The task: among 8 crystals of space group R-3m that contain silicon, find a crystal with an elastic constant C44 of 104.2 GPa, within 2.0 GPa. The unnamed code with r2SCAN calculates one candidate after another.

We know the formation energy of each candidate from earlier calculations, and the table shows these values.

```json
[
  {"candidate": "SiSn", "formation energy (eV/atom)": 0.2521},
  {"candidate": "ZrNbSi2", "formation energy (eV/atom)": -0.5017},
  {"candidate": "TiTaSi2", "formation energy (eV/atom)": -0.2793},
  {"candidate": "SrSi2", "formation energy (eV/atom)": -0.3722},
  {"candidate": "ZrTaSi2", "formation energy (eV/atom)": -0.4198},
  {"candidate": "HfNbSi2", "formation energy (eV/atom)": -0.4178},
  {"candidate": "ZrMoSi2", "formation energy (eV/atom)": -0.2505},
  {"candidate": "CoNi2IrSi8", "formation energy (eV/atom)": -0.4247}
]
```

Earlier results for crystals of space group R-3m that contain silicon guide the search. In these crystals, the elastic constant C44 is mostly lower when the formation energy is higher. We begin with TiTaSi2 and obtain 98.1 GPa. This is too low, so the next candidate has a lower formation energy: HfNbSi2, with -0.4178 eV/atom. It gives 104.7 GPa. This crystal is therefore the one the search looks for.